Which of 9 crystals that contain niobium has a formation energy of -3.4706 eV/atom, within 0.0800 eV/atom? We calculate the formation energy with r2SCAN in the unnamed code, one candidate at a time. Here is the mean nearest-neighbour distance of each candidate, as found in earlier calculations.

| candidate | structure | mean nearest-neighbour distance (Å) |
|---|---|---|
| ZrTiNb2Si4 | Pmm2 | 2.607 |
| NbPt3 | P6_3/mmc | 2.759 |
| TiNbSi2Ge2 | F222 | 2.579 |
| NbMoN2 | P-6m2 | 2.195 |
| Sc2TaNbO8 | P2 | 1.947 |
| ZrTaNb2N4 | P4mm | 2.215 |
| TiTaNb2 | P4mm | 2.836 |
| TaNbRuC | P-6m2 | 2.322 |
| Li2NbSbO6 | R-3 | 1.968 |

Earlier results for crystals that contain niobium show that those with a larger mean nearest-neighbour distance mostly have a higher formation energy. We use this to guide the choice.

The first candidate is ZrTaNb2N4. Its formation energy comes out as -1.2956 eV/atom.

This is too high, so we go to a crystal with a smaller mean nearest-neighbour distance. That is Sc2TaNbO8, with 1.947 Å. Its result is -3.4271 eV/atom.

That is close enough to -3.4706 eV/atom. This crystal is the one we wanted.